For Zr2CrMo5N8 (P2/m), the pressure is adjusted until the lattice parameter c comes to 11.2818 Å, within 0.0030 Å. The lattice parameter c is calculated with MACE-MPA-0 in MACE. Runs are available only at 0, 3, 6 and 9 GPa.

The first run, at 0 GPa, gives 11.3204 Å. The last result was too high. The next setting was chosen on the side indicated by a known effect. That effect is that pressure usually shortens the lattice parameters. With 3 GPa, the value is 11.2999 Å. A straight line through the last two results meets the target near 5.6 GPa. The run at 6 GPa gives 11.2802 Å. This value lies close enough to the target of 11.2818 Å. The search is complete.

All runs are listed below in the order they were made.

| pressure (GPa) | c (Å) |
|---|---|
| 0 | 11.3204 |
| 3 | 11.2999 |
| 6 | 11.2802 |